**Screening crystals that contain gallium for a given bulk modulus**

We search 11 crystals that contain gallium for a bulk modulus of 66.67 GPa, within 5.00 GPa. Each candidate is calculated in turn with PET-OMat-S in UPET.

Earlier calculations give the volume per atom of each candidate. The table lists these values.

```
candidate     structure  volume per atom (Å³)
Ga2InP3          P6_3mc                22.710
GaBi3Br3          Pm-3m                33.364
Mn3Ga2Co3N2        Pmmm                10.630
Al2Ga7InAs10         Pm                24.325
NbGaC2           P6_3mc                13.651
YGaN2               R3m                15.189
Sc2GaInN4          Cmmm                11.562
AlGaIn2As4         P3m1                26.606
Ga2CoCu          Pmn2_1                13.133
GaCuSiSe4          Ama2                24.136
Nb2GaAsS4         P-3m1                19.950
```

For crystals that contain gallium, a larger volume per atom mostly goes with a lower bulk modulus. The search uses this trend to pick candidates.

1. First comes Ga2CoCu. Its result is 116.77 GPa.
2. This lies above the target. We therefore try Ga2InP3, whose volume per atom is larger, at 22.710 Å³. Its result is 67.19 GPa.

This is the crystal that was looked for. The search took two runs.